### Finding the biaxial strain in the (11-20) plane that gives ZnSiN2 (R-3m) the wanted band gap

For ZnSiN2 (R-3m), we search for the biaxial strain in the (11-20) plane that gives a band gap of 2.279 eV within 0.010 eV, calculating each setting with PBEsol in Quantum ESPRESSO. Keep in mind that calculations are available only at -2, -1, 0, +1 and +2 %, so the answer has to be one of these settings.

The calculation at 0 % comes out at 2.251 eV.

Since the result lies below the target and a single run shows no trend, we add a run at −2 %. It gives 2.307 eV.

Fitting a straight line to the last two results suggests −1.0 %. Rounding to the nearest available setting, we run −1 % and get 2.276 eV.

The result lies within the tolerance, and we are done.